Which of the 14 crystals that contain nitrogen has a Young's modulus within 8 GPa of 128 GPa? I calculated the candidates in turn with SevenNet-l3i5, using SevenNet. The table below gives the formation energy of the candidates, taken from earlier calculations.

```
candidate  structure  formation energy (eV/atom)
Ta3VCN3         P3m1                      -0.868
CrMoN2         P-3m1                      -0.445
Sn3N4         P6_3/m                       0.261
MgZnCd4N4     P4/nmm                       0.398
Ta4VN5          I4/m                      -0.980
ZrHfNbN3        I4mm                      -1.513
ZrHf2TaN4      I-4m2                      -1.567
Sn2SN2          Immm                       0.124
ZnSiN2           R3m                      -0.523
Ti3VN4         Pm-3m                      -1.547
InB2N3        Cmc2_1                      -0.334
Sc2AlInN4       P2/m                      -1.098
Sc2AlGaN4         Cm                      -1.238
HfMoN2         P-3m1                      -0.886
```

Earlier results for crystals that contain nitrogen show that those with a higher formation energy mostly have a lower Young's modulus, and this is used to guide the choice of candidates. The first candidate is Ta4VN5, with a calculated Young's modulus of 197 GPa. That is too high, so the next candidate should have a higher formation energy: CrMoN2, at -0.445 eV/atom. It gave 308 GPa. For CrMoN2, the outcome departed from the target instead of approaching it, indicating that the formation energy is only a rough guide. Since the result is above the target, I chose a crystal with a higher formation energy, namely MgZnCd4N4 (0.398 eV/atom), which gave 68 GPa. A linear estimate from the last two points places the target near a formation energy of 0.187 eV/atom. The closest remaining candidate is Sn2SN2, at 0.124 eV/atom, which yielded 125 GPa. This crystal is accordingly the one that was being looked for, and no further candidates need to be examined.